At which thickness of a film with (001) faces does the mean nearest-neighbour distance of CdS2 (Pa-3) come to 2.2953 Å, within 0.0005 Å? This is determined with CHGNet 0.3.0+D3(BJ) in the chgnet package. Runs exist for 6.3, 9.4, 12.6 and 15.7 Å and for no other setting.

At 9.4 Å, the first run yields 2.2875 Å. Too low, but with one run the direction is unknown. A second run at 15.7 Å gives 2.2955 Å. This lies within tolerance, so the search stops after two runs.